## Following the lattice parameter a of Co2PF (R-3m) as the pressure changes, up to the target value

We want the pressure at which Co2PF (R-3m) has a lattice parameter a of 2.669 Å, give or take 0.002 Å. To find it we run PBEsol calculations with VASP. We're limited here, because the only settings available for a run are 0, 2, 4 and 6 GPa.

The first run is at 0 GPa, and it comes out at 2.680 Å.

The value so far is too high, and since pressure usually shortens the lattice parameters, the next setting to try is 4 GPa, which gives 2.656 Å.

Following a straight line through the last two results lands us near 1.8 GPa. Running at the closest setting, 2 GPa, we get 2.668 Å.

That result is within the tolerance, and the search ends.